# A wanted bulk modulus among crystals of space group P2/m that contain oxygen

Which of these 11 crystals of space group P2/m that contain oxygen has a bulk modulus of 241.73 GPa, within 5.00 GPa? I calculate the bulk modulus one candidate at a time, with r2SCAN in the unnamed plane-wave code. I start from the mean nearest-neighbour distances calculated earlier for each candidate.

```
candidate  mean nearest-neighbour distance (Å)
SiSn3O8                                 1.9363
TiSi3O8                                 1.7950
Si3GeO8                                 1.7850
SiGeSn2O8                               1.8757
Mg3HgO4                                 2.1549
SiGe3O8                                 1.8328
Si2GeSnO8                               1.8177
Mg3ZnO4                                 2.1013
ZrHf3O8                                 2.0884
ZrSi3O8                                 1.8133
Si3SnO8                                 1.8060
```

Among crystals of space group P2/m that contain oxygen, a larger mean nearest-neighbour distance has mostly gone with a lower bulk modulus in earlier results. This guides my choice.

The first calculation, for ZrSi3O8, gives 280.04 GPa. The result is above the target, so the next pick has a larger mean nearest-neighbour distance. That is SiSn3O8, with 1.9363 Å, and it gives 228.75 GPa. A straight line through the last two results puts the target at a mean nearest-neighbour distance of about 1.9052 Å. Of those left, SiGeSn2O8 comes nearest, at 1.8757 Å. It gives 243.49 GPa. This crystal meets the target. Done after three runs.